Our task is to find the pressure that brings the density of Cu6Pt (R-3m) to 11.626 g/cm³, within 0.030 g/cm³. Each trial is a calculation with WC, run in SIESTA 5.4.2. The choice is restricted. Runs are possible at 0, 2.5, 5 and 10 GPa, and not at values in between.

We start at 0 GPa. The result is 11.322 g/cm³. Here the result is too low. Since pressure raises the density, we can tell where to look rather than guess. The next run uses 2.5 GPa, and it yields 11.466 g/cm³. Following the straight line through the last two runs leads to about 5.3 GPa. So the next run is at 5 GPa, which yields 11.614 g/cm³. We are now within the tolerance, and the search is complete.